This memo sets out a search for the biaxial strain in the (001) plane giving Ga2O3 (C2/m) a band gap of 3.73 eV within 0.04 eV, using HSE06@PBE calculations in GPAW. Relaxed structures from r2SCAN served as the starting point for these calculations. The settings that can be calculated are 0, +1.2, +2.4 and +3.6 %. Values in between cannot be run.

We began at 0 %, which gives 3.99 eV. Because the first setting was at the edge of the range and its value was too high, the remaining settings all lie in one direction. +2.4 % follows and returns 3.60 eV. The last two runs, joined by a straight line, point to about +1.6 %. The run at +1.2 %, the nearest available, gives 3.82 eV. The target of 3.73 eV falls between the results for the neighbouring settings +1.2 % and +2.4 %. Neither is within tolerance, so the search closes with no setting found. The best available is +1.2 % at 3.82 eV, and a straight-line estimate puts the target near +1.7 %.